For Au (fcc), the share of Au replaced by Pd was sought at which the mean nearest-neighbour distance equalled 2.8895 Å to within 0.0090 Å. All runs used PET-MAD-S 1.6 in UPET 0.3.1. Only the settings 0, 25, 50, 75 and 100 % were available for runs.

At 0 %, the initial run yielded 2.9317 Å. The initial setting was at one end of the range, and the result was too high. All remaining candidates lay on one side of it. The next run used 50 % and gave 2.8215 Å. By linear estimate from the two latest runs, the target lay near 19 %. The next run used 25 % and gave 2.8905 Å. The target of 2.8895 Å was met at 25 %, with 2.8905 Å, after three runs.